# Selecting a crystal by maximum zone-centre phonon frequency without LO shift from crystals that contain tin

Candidates come from a set of 13 crystals that contain tin, and PBEsol calculations in the unnamed code give the maximum zone-centre phonon frequency without LO shift of each in turn until one reaches 844 cm⁻¹, within 30 cm⁻¹. The table below collects the volume per atom of the candidates from earlier calculations.

| candidate | volume per atom (Å³) |
|---|---|
| CdSn4S5 (I4) | 23.04 |
| LaSn3 (Cu3Au type) | 26.48 |
| Cu3Sn (Pmmn) | 13.83 |
| BaZr2SnO6 (Pmm2) | 14.51 |
| Hf2GeSnO8 (Immm) | 11.66 |
| InCu6Sn (P-6m2) | 13.73 |
| Si3Ge3Sn2C2 (R3m) | 18.99 |
| CaCdSn2P4 (I-4) | 26.77 |
| Ba2Ti3SnO9 (P4/mmm) | 12.30 |
| SnN3 (R-3m) | 10.93 |
| GeSn2C (P-4m2) | 21.65 |
| Si4SnC5 (Cm) | 11.29 |
| ZrSnO3 (R3m) | 14.45 |

The search draws on earlier results for crystals that contain tin, which show that a larger volume per atom mostly comes with a lower maximum zone-centre phonon frequency without LO shift. First, we calculate ZrSnO3 and obtain 581 cm⁻¹. This is too low, so the next candidate has a smaller volume per atom: SnN3, at 10.93 Å³. It gives 996 cm⁻¹. Joining the last two results by a straight line gives a volume per atom of roughly 12.22 Å³. We take Ba2Ti3SnO9 (12.30 Å³), the nearest candidate left, and obtain 718 cm⁻¹. The last two results suggest, by a linear estimate, a volume per atom of about 11.68 Å³, so the next candidate is Hf2GeSnO8 (11.66 Å³). Its result is 778 cm⁻¹. Too low, so we turn to Si4SnC5, whose volume per atom of 11.29 Å³ is smaller. It gives 857 cm⁻¹. This crystal is the one the search looks for, so the search ends here.